For ScAuGe (P6_3mc), the biaxial strain in the (11-20) plane is varied until the volume per atom lies within 0.030 Å³ of 18.471 Å³. The volume per atom at each setting is calculated with PBEsol in GPAW. Runs are available only at 0, +1, +2 and +3 %.

The search starts at 0 %, where the value is 18.254 Å³. The current value is too low, and stretching a crystal usually gives it more volume. This points to +1 % as the next setting. It gives 18.453 Å³. The search is complete after two runs, since this value is within the tolerance.